Searching sheets that contain arsenic for a target minimum direct gap

Among 12 sheets that contain arsenic, the one with a minimum direct gap of 0.289 eV, within 0.070 eV, is sought. The minimum direct gap is calculated for one candidate at a time, with rev-vdW-DF2 in VASP 6.6.1. Earlier calculations give the following values of mean nearest-neighbour distance for the candidates.

| candidate | form | mean nearest-neighbour distance (Å) |
|---|---|---|
| PtAsF | single layer | 2.354 |
| AsPO4 | single layer | 1.594 |
| SnAs2Se4 | single layer | 2.706 |
| As2S3 | single layer | 2.290 |
| As5P | single layer | 2.440 |
| BAs | single layer | 1.956 |
| Tl3As5O9 | single layer | 1.924 |
| As4Te3S3 | single layer | 2.544 |
| TiZnAs2S8 | single layer | 2.225 |
| Ge3SnAsS2Cl | single layer | 2.481 |
| Ti2Tl2AsPSe10 | 2 layers | 2.444 |
| SnAsSe3 | single layer | 2.504 |

Earlier results are available for sheets that contain arsenic. They show that those with a larger mean nearest-neighbour distance mostly have a smaller minimum direct gap, and the candidates are chosen accordingly. For As4Te3S3, taken first, a minimum direct gap of 1.088 eV is found. This is too high. So a crystal with a larger mean nearest-neighbour distance is taken next: SnAs2Se4, with 2.706 Å. It gives 0.282 eV. This crystal meets the requirement. The search is finished after two runs.